The task is to find, among 11 crystals that contain titanium, a crystal with a maximum zone-centre phonon frequency without LO shift of 541.78 cm⁻¹, to within 20.00 cm⁻¹. Each candidate is calculated separately with MACE-MPA-0 in MACE.

Previous calculations provide the mean nearest-neighbour distance of each candidate. The table lists them.

<table>
<tr><th>candidate</th><th>structure</th><th>mean nearest-neighbour distance (Å)</th></tr>
<tr><td>Ti3V2CN4</td><td>R-3m</td><td>2.087</td></tr>
<tr><td>Lu2TiNbO7</td><td>Cm</td><td>1.960</td></tr>
<tr><td>TiAl2W</td><td>Cmmm</td><td>2.716</td></tr>
<tr><td>KLaTi2O6</td><td>I-42m</td><td>2.101</td></tr>
<tr><td>Ti2SnPbO6</td><td>Fm-3m</td><td>2.143</td></tr>
<tr><td>ZrTi2Pb3O9</td><td>Cmmm</td><td>2.108</td></tr>
<tr><td>Ti5TaO10</td><td>Amm2</td><td>1.958</td></tr>
<tr><td>Zr2TiVSi4</td><td>Pmm2</td><td>2.588</td></tr>
<tr><td>HfTiC</td><td>R3m</td><td>2.176</td></tr>
<tr><td>TiGe</td><td>rock salt</td><td>2.570</td></tr>
<tr><td>TiMoSiC</td><td>P6_3mc</td><td>2.220</td></tr>
</table>

For crystals that contain titanium, earlier results link a larger mean nearest-neighbour distance to a lower maximum zone-centre phonon frequency without LO shift in most cases. The choice of candidates follows this rule. We start with TiAl2W and obtain a maximum zone-centre phonon frequency without LO shift of 291.57 cm⁻¹. The result falls short of the target. We pick a crystal with a smaller mean nearest-neighbour distance, TiMoSiC at 2.220 Å, and obtain 546.23 cm⁻¹. This crystal meets the target of 541.78 cm⁻¹, and the search stops here.